Search over biaxial strain in the (001) plane for the target maximum zone-centre phonon frequency without LO shift of CuAgS (Cmcm)

This memo records a search for the biaxial strain in the (001) plane at which CuAgS (Cmcm) has a maximum zone-centre phonon frequency without LO shift of 301 cm⁻¹, within 1 cm⁻¹, using PBE in VASP 6.6.1. Calculations can be carried out for -1.5, 0, +1.5 and +3 % only, and at no other setting.

Run 1 at 0 %: 304 cm⁻¹. Since the result exceeds the target and a single point gives no direction, a probe at -1.5 % follows. It returns 301 cm⁻¹. The result meets the target of 301 cm⁻¹ within tolerance. The search ends after two runs.